## The biaxial strain in the (001) plane that gives Cu2B2SeS3 (C2) a chosen in-plane stress

For Cu2B2SeS3 (C2), the aim is to locate the biaxial strain in the (001) plane at which the in-plane stress equals -3.90 GPa within 0.40 GPa. The runs below were done with PET-OMat-S in UPET. For this question the available runs cover -2, -1, +1 and +2 % only.

The first run, at +2 %, gives 3.64 GPa. The value so far is too high, and since more stretching needs more tensile stress, the next setting to try is +1 %, which gives 1.87 GPa. By a linear estimate from the last two runs, the target should lie near -2.3 %. Using the closest available setting, -2 %, gives -3.87 GPa. With this the result falls inside the tolerance, so no further runs are needed.